Using PBEsol in VASP 6.6.1, I searched for the strain along [100] under uniaxial stress at which CaYb (Pmmn) has a volume per atom of 38.676 Å³, within 0.020 Å³. Keep in mind that calculations could only be done for -2.25, -1.5, -0.75 and 0 %.

A first run at 0 % yields 38.909 Å³. So far the result is too high, and stretching a crystal usually gives it more volume. That points to -0.75 %, and running it gave 38.808 Å³.

Linearly, the last two runs point to about -1.73 %. I used -1.5 %, the nearest setting, and got 38.669 Å³. That is within tolerance of the target, so the search stops here.